**Selecting from crystals of two elements by electron mean free path at 300 K**

This search asks which of 8 crystals of two elements reaches an electron mean free path at 300 K of 12 nm, within 1 nm. The electron mean free path at 300 K is computed for a single candidate at each step, with PBEsol in the unnamed plane-wave code.

Here is the Fermi velocity of each candidate, as found in earlier calculations.

```
candidate           mean Fermi velocity (×10⁵ m/s)
NaAu2 (P6/mmm)                              12.695
NbGa3 (I4/mmm)                               3.503
LiAg (WC type)                               9.803
AgO (P4_2/mmc)                               3.598
Ta3W (P4/mmm)                                5.728
Zr3Al (Cu3Au type)                           3.411
AuSn2 (R-3m)                                 9.621
Ta3Mo (P4/mmm)                               5.482
```

For crystals of two elements, earlier results suggest a simple guide: a higher Fermi velocity usually comes with a longer electron mean free path at 300 K.

Our first calculation is for AuSn2, and it gives an electron mean free path at 300 K of 7 nm. With the result below the target, the next choice is NaAu2, which has a higher Fermi velocity of 12.695 ×10⁵ m/s. Its result is 31 nm. Linear estimate from the last two results: a Fermi velocity of about 10.261 ×10⁵ m/s. The nearest remaining candidate is LiAg, with 9.803 ×10⁵ m/s, and it gives 16 nm. After three runs, the search ends without a match. Judging by the results so far and the rule that guided the search, the crystal we want should have a Fermi velocity between 9.621 ×10⁵ m/s and 9.803 ×10⁵ m/s, but none of the untried candidates falls in that range. The closest result came from LiAg, at 16 nm.